Target: linear thermal expansion coefficient at 300 K = 9.49 ×10⁻⁶/K ± 0.20 ×10⁻⁶/K. Candidates: 10 crystals that contain phosphorus. Method: PBEsol in Quantum ESPRESSO 7.5, one candidate per run.

Earlier calculations give the following values of Debye temperature for the candidates.

| candidate | structure | elastic Debye temperature (K) |
|---|---|---|
| Sc4As3P | Pm-3m | 439 |
| AlB3P4 | P-43m | 833 |
| VP | NiAs type | 656 |
| Mo3P2C | R32 | 609 |
| RuP2 | Pnnm | 656 |
| AlIn3P4 | P-43m | 329 |
| B2SbP | P-4m2 | 638 |
| CaCd2P2 | P-3m1 | 326 |
| B2PN | P3m1 | 1240 |
| Y2AsP | P4/mmm | 392 |

The choice is guided by earlier results for crystals that contain phosphorus, in which a higher Debye temperature was mostly accompanied by a smaller linear thermal expansion coefficient at 300 K.

Starting with CaCd2P2, the calculated linear thermal expansion coefficient at 300 K is 14.23 ×10⁻⁶/K.

Too high. Next: VP, with a higher Debye temperature (656 K). Result: 7.51 ×10⁻⁶/K.

A linear estimate gives about 559 K for the Debye temperature required. Among the candidates not yet calculated, Mo3P2C is closest at 609 K. Its result is 5.21 ×10⁻⁶/K.

Contrary to the guide, Mo3P2C moves the result away from the target. The Debye temperature is therefore not the only factor, and the search goes on. Since the value lies below the target, Y2AsP is chosen for its lower Debye temperature of 392 K. It yields 9.42 ×10⁻⁶/K.

The tolerance is met, and this crystal is the one looked for. The search took four runs.